### Tuning the surface energy of Si3C (P3m1) by thickness of a film with (11-20) faces

This exercise finds the thickness of a film with (11-20) faces giving Si3C (P3m1) a surface energy of 0.62 J/m², within 0.02 J/m². All runs are r2SCAN calculations in VASP. The calculations can be set up for the following settings and no others: 5.1, 6.7, 8.4 and 10.1 Å.

Starting at 8.4 Å gives 0.70 J/m². Too high, but a single point does not tell the direction. The second run, at 6.7 Å, gives 0.76 J/m². Since the last change led away from the target, we try 10.1 Å instead and obtain 0.61 J/m². This meets the target of 0.62 J/m² within the tolerance, and the search stops.

The table below lists all runs described above, in the order in which they were made.

\begin{tabular}{lr}
\hline
thickness (Å) & surface energy (J/m²) \\
\hline
8.4 & 0.70 \\
6.7 & 0.76 \\
10.1 & 0.61 \\
\hline
\end{tabular}